# The shear modulus of crystals that contain silver: selection of a crystal with the wanted value

The search covers 11 crystals that contain silver, with a target shear modulus of 31 GPa and a tolerance of 1 GPa. Calculations are made with SevenNet-0 in SevenNet, one candidate at a time. For each candidate, the volume per atom from previous calculations is shown in the table below.

| candidate | volume per atom (Å³) |
|---|---|
| In8Cu2AgAu (P422) | 21.91 |
| CuAg5Sn2 (Pm) | 18.67 |
| CuAgHgSnSe4 (Ama2) | 27.28 |
| NiCu2Ag (Cm) | 13.12 |
| LuAgF4 (R-3m) | 14.72 |
| TiCo2Ag (P-6m2) | 14.00 |
| Cu2AgPt (P2/m) | 14.51 |
| NiCu2Ag (I4/mmm) | 13.08 |
| InAg7AuSn (Pm) | 19.49 |
| YTi2AgO6 (Pmn2_1) | 11.55 |
| KIn2AgSe2 (P-3m1) | 27.32 |

Earlier results for crystals that contain silver show that those with a larger volume per atom mostly have a lower shear modulus. This is used to guide the choice of candidates.

A shear modulus of 3 GPa is obtained for In8Cu2AgAu, the first candidate. The result is too low. YTi2AgO6, whose volume per atom is smaller at 11.55 Å³, follows and gives 49 GPa. A straight line through the last two points meets the target at a volume per atom of about 15.60 Å³. The nearest remaining crystal is LuAgF4 (14.72 Å³), which gives 20 GPa. The linear estimate based on the last two results is a volume per atom of 13.52 Å³. NiCu2Ag (Cm), with 13.12 Å³, is the closest candidate left, and 31 GPa is obtained. The crystal sought is thus identified after four runs.